**Adjusting the strain along [001] under uniaxial stress to reach a set density in NbW2Si6 (Fmmm)**

The strain along [001] under uniaxial stress at which the density of NbW2Si6 (Fmmm) attains 8.217 g/cm³, within 0.007 g/cm³, was located by means of CHGNet 0.3.0 calculations in the chgnet package. Runs are available at -2, -1, 0, +1 and +2 % and at no other settings.

The search started at 0 %, where the value obtained was 8.246 g/cm³. The value obtained so far was too high. Since stretching a crystal usually lowers its density, the next run used +2 %, which gave 8.166 g/cm³. A straight line through the last two points reaches the target at about +0.7 %. The nearest available setting is +1 %, which gave 8.213 g/cm³. With this value inside the tolerance, the search was concluded.